**Finding a target elastic constant C11 among crystals that contain manganese**

You wanted to know which of the 14 crystals that contain manganese has an elastic constant C11 of 170.2 GPa, within 9.0 GPa. Since the elastic constant C11 has to be calculated for one candidate at a time, I ran them one after another with PET-OMat-S in UPET.

The table below lists the volume per atom of each candidate, taken from earlier calculations.

\begin{tabular}{lr}
\hline
candidate & volume per atom (Å³) \\
\hline
MnFe2Pd3 (P4/mmm) & 14.210 \\
ScZrMnCo (P4mm) & 16.017 \\
Mn2CoAuSb2 (R3m) & 19.230 \\
MnFe2Pt5 (I4/mmm) & 14.641 \\
Mn6AlAgC2 (P4/mmm) & 11.643 \\
MnAl2 (P4/mmm) & 16.007 \\
Sr3VMnO8 (R3m) & 14.475 \\
MnCo2RuGe2 (P-3m1) & 12.667 \\
Cs2MnCoI6 (P-3m1) & 41.266 \\
Sr2MnSnO6 (P4/mmm) & 12.861 \\
VMn2AlO6 (R3) & 10.268 \\
MnPdBiSb (P3m1) & 22.138 \\
Mn3InC (Pm-3m) & 12.028 \\
Mn3Fe3Pt2 (P-4m2) & 12.944 \\
\hline
\end{tabular}

The choice was guided by earlier results for crystals that contain manganese, where those with a larger volume per atom mostly have a lower elastic constant C11. To begin with I took MnAl2, which gave 229.6 GPa. That is too high, so next I took a crystal with a larger volume per atom: Mn2CoAuSb2, whose volume per atom is 19.230 Å³. It gave 141.1 GPa. A straight line through the last two results puts the target at a volume per atom of about 18.170 Å³. Of the crystals left, ScZrMnCo comes nearest, at 16.017 Å³, and it gave 173.3 GPa. That matches 170.2 GPa, so this crystal is the one the search was after.